# Strain along [11-20] under uniaxial stress as a control on the c-axis lattice thermal conductivity at 300 K of AlCuO2 (R-3m)

At which strain along [11-20] under uniaxial stress would the c-axis lattice thermal conductivity at 300 K of AlCuO2 (R-3m) come to 67.7 W/(m K), within 0.3 W/(m K)? We answered this with PBEsol runs in VASP. The search was limited to the settings for which runs were possible, namely -0.75, 0, +0.75 and +1.5 %.

At 0 %, the first result was 71.1 W/(m K). As the value was too high and the direction unclear, we made a second run at +0.75 %. The result was 70.2 W/(m K). Moving further in the same direction, we ran at +1.5 % and obtained 67.8 W/(m K). It was within the tolerance, so the search stopped there.